Which biaxial strain in the (0001) plane gives GaIn3Se3S (P3m1) the wanted band gap

The question is at which biaxial strain in the (0001) plane the band gap of GaIn3Se3S (P3m1) reaches 1.711 eV, within 0.060 eV. I answered it with B3LYP calculations in VASP. These values rest on structures relaxed with PBE+D3(BJ). The setup allows runs at -4.5, -3, -1.5 and 0 % and at no other settings.

The first setting is -3 %. The result is 2.177 eV. This is above the target, and the direction is not yet known. A second run at -4.5 % gives 2.447 eV. From a straight line through the last two points, the target falls at about -0.4 %. At 0 %, the nearest setting, the result is 1.588 eV. With the target between the results at -3 % and 0 %, the next setting is -1.5 %, giving 1.886 eV. There is no setting that meets 1.711 eV within the tolerance. The results for the neighbouring settings -1.5 % and 0 % lie on either side of it, and neither is close enough. 0 % is the closer one, at 1.588 eV. Joining the two results with a straight line gives about -0.6 % for the target.